Using PBE+D3 in SIESTA, we calculate the maximum zone-centre phonon frequency without LO shift of 9 crystals that contain indium one by one until we find a value within 3.00 cm⁻¹ of 320.29 cm⁻¹.

Earlier calculations give the following values of bulk modulus for the candidates:

<table>
<tr><th>candidate</th><th>structure</th><th>bulk modulus (GPa)</th></tr>
<tr><td>GaInS2</td><td>R3m</td><td>31</td></tr>
<tr><td>Al2GaIn2Sb5</td><td>R3m</td><td>47</td></tr>
<tr><td>AlGaIn2Sb4</td><td>Cm</td><td>46</td></tr>
<tr><td>GaIn4As2P3</td><td>R3m</td><td>59</td></tr>
<tr><td>In5AsP4</td><td>I-4</td><td>61</td></tr>
<tr><td>InN</td><td>wurtzite</td><td>115</td></tr>
<tr><td>InAgI4</td><td>P2/m</td><td>19</td></tr>
<tr><td>GaInSe2</td><td>R3m</td><td>30</td></tr>
<tr><td>AlGa2InSb4</td><td>P3m1</td><td>47</td></tr>
</table>

We rely on a trend seen earlier for crystals that contain indium: where the bulk modulus is higher, the maximum zone-centre phonon frequency without LO shift is mostly higher as well. This helps decide which candidate comes next. First up is InAgI4, with a calculated maximum zone-centre phonon frequency without LO shift of 153.34 cm⁻¹. Since the value is too low, the next choice is In5AsP4, whose bulk modulus of 61 GPa is higher. It yields 332.71 cm⁻¹. According to a straight line through the two most recent results, the target corresponds to a bulk modulus of about 58 GPa. The candidate closest to this value is GaIn4As2P3, with 59 GPa, and it produces 326.05 cm⁻¹. That is above the target, so the next candidate should have a lower bulk modulus: Al2GaIn2Sb5, whose bulk modulus is 47 GPa. It gives 318.61 cm⁻¹. Al2GaIn2Sb5, at 318.61 cm⁻¹, is close enough to 320.29 cm⁻¹, and the search ends.